Calculations with r2SCAN in the unnamed code are used to find out at which share of O replaced by Br the lattice parameter b of TaWO4 (Cmmm) equals 7.0480 Å, to within 0.0100 Å. Only the settings 0, 3.12, 6.25 and 12.5 % can be computed.

Starting at 3.12 %, the calculation returns 7.0271 Å. The value is too low. Since one run alone does not tell which direction raises it, a second run follows at 6.25 %, giving 6.8776 Å. The change went the wrong way. Moving to the other side, to 0 %, gives 7.0549 Å. This result is within the tolerance, so the search ends here.